## Search among crystals of space group F-43m that contain oxygen for a specified value of the refractive index

The task is to identify which of 13 crystals of space group F-43m that contain oxygen has a refractive index of 2.18 within 0.03. Candidates are calculated one after another with PBEsol, using VASP. The minimum direct gap of each candidate, known from earlier calculations, is listed in the following table.

```
candidate   minimum direct gap (eV)
Na4WMoO8                        4.6
BaSrZrHfO6                      3.4
SrLaTiAlO6                      2.9
MgZnGa4O8                       2.9
BaSrZrTiO6                      2.4
MgAl4PbO8                       2.9
Mg4HfSiO8                       4.3
CaLaTiAlO6                      2.9
HfSiO4                          4.9
BaSrHfTiO6                      2.4
ZrSiO4                          5.0
BaNaHfNbO6                      2.4
MgSc4ZnO8                       3.5
```

Earlier results for crystals of space group F-43m that contain oxygen show that those with a larger minimum direct gap mostly have a lower refractive index. This was used to guide the choice of candidates. The calculation for SrLaTiAlO6, chosen as the first candidate, gives 2.29. Since the value is too high, the search moves to a larger minimum direct gap. For BaSrZrHfO6, with 3.4 eV, 2.16 is obtained. This crystal is thus the one sought, and no further candidates were calculated. In total, two runs were made.